The aim is to find the strain along [11-20] under uniaxial stress at which WS2 (P6_3/mmc) has a minimum direct gap of 1.94 eV, within 0.01 eV. The runs were made with r2SCAN+D3(BJ) in VASP. The choice is limited to -2.25, -1.5, -0.75 and 0 %, since these are the only settings at which runs can be made.

A first run is made at 0 %. It gives 1.90 eV. The first run used a setting at one end of the available range, and its result was too low. Only settings on one side of it remain, so the next run uses -1.5 %, which gives 1.98 eV. A straight line through the last two runs reaches the target at about -0.75 %. The nearest available setting is -0.75 %, which gives 1.94 eV. This meets the target of 1.94 eV within the tolerance, and no further runs are needed.

For reference, all of these runs are collected in the following table in the order they were carried out.

```
strain (%)	minimum direct gap (eV)
0	1.90
-1.5	1.98
-0.75	1.94
```